Calculations with HLE16, run in VASP 6.6.1, are made one candidate at a time to find which of 8 crystals that contain carbon reaches a band gap of 1.51 eV, within 0.08 eV. These calculations start from structures that had already been relaxed with r2SCAN.

The table below lists the mean atomic mass of each candidate, which is already known.

```
candidate	structure	mean atomic mass (u)
SiC	zinc blende	20
Al4C3	R-3m	21
SiC2N4	Pn-3m	15
Al3GaC3	Pm	27
Ga4C3	R-3m	45
AlGa7C6	Pm	42
Al3Ga5C6	Pm	36
SiC	P6_3mc	20
```

The choice here is guided by earlier results for crystals that contain carbon: a higher mean atomic mass mostly comes with a smaller band gap. The first candidate is Al3Ga5C6, and its band gap comes out as 1.00 eV. Too low. A lower mean atomic mass should help, so Al3GaC3 (27 u) comes next and yields 1.52 eV. This crystal is the one that was looked for, and the search ends here.